Which of 11 crystals of four elements has a transverse speed of sound of 3.67 km/s, within 0.06 km/s? We calculate the transverse speed of sound one candidate at a time with MACE-MPA-0 in MACE 0.3.16.

For each candidate, the table gives the mean nearest-neighbour distance known from earlier calculations.

| candidate | structure | mean nearest-neighbour distance (Å) |
|---|---|---|
| TaW2Mo3C6 | P3m1 | 2.191 |
| ScAlBi2O6 | R-3 | 2.058 |
| Cd5TeSe2S2 | I-4m2 | 2.662 |
| ScTaSi2O8 | I-4m2 | 1.718 |
| KCeTiO4 | P4/nmm | 2.096 |
| Ba2Sn3PbO9 | P4/mmm | 2.248 |
| Ba2CaSn3O9 | P4/mmm | 2.231 |
| Mg4HfSnO8 | C2/m | 2.044 |
| Sr2TiReO6 | Fm-3m | 2.149 |
| ZrHfCoP | P-1 | 2.477 |
| Si3GeSnC5 | C222_1 | 1.946 |

Earlier results for crystals of four elements show that those with a larger mean nearest-neighbour distance mostly have a lower transverse speed of sound. We use this to guide the choice.

A first calculation for Ba2CaSn3O9 yields 3.57 km/s.

Too low, so we turn to a smaller mean nearest-neighbour distance and pick TaW2Mo3C6 (2.191 Å). The result is 3.70 km/s.

That matches the target 3.67 km/s within the tolerance, and the search stops at this crystal after two runs.